Using the unnamed code with HSE06, the band gap is calculated for one candidate at a time, to find which of 13 crystals of two elements has a value of 1.3 eV, within 0.2 eV. A separate method, r2SCAN+rVV10, was used to relax the crystal structures before these calculations were made.

Before the search starts, the mean atomic mass of each candidate is known. The values are given below.

```
candidate  structure  mean atomic mass (u)
SiTe2      CdI2 type                 94.43
CS2           rutile                 25.38
BN          P6_3/mmc                 12.41
CaO        rock salt                 28.04
HfS2            R-3m                 80.87
WTe2        P6_3/mmc                146.35
Ge2Te3         P-31m                105.61
CdS             Cmcm                 72.23
MnS2            R-3m                 39.69
SnO           Pmn2_1                 67.35
VTe2       CdI2 type                102.05
Sc2Se3          Pnma                 65.37
Ge2Te           Cmcm                 90.95
```

For crystals of two elements, previous calculations suggest that a higher mean atomic mass usually goes together with a smaller value of the band gap. The search made use of this trend.

CS2 is calculated first, with a result of 3.8 eV.

Since the result is above the target, a crystal with a higher mean atomic mass is chosen next. This is CdS, whose mean atomic mass is 72.23 u, and it gives 1.2 eV.

This result is close enough to the target of 1.3 eV, so the search ends with this crystal after two runs.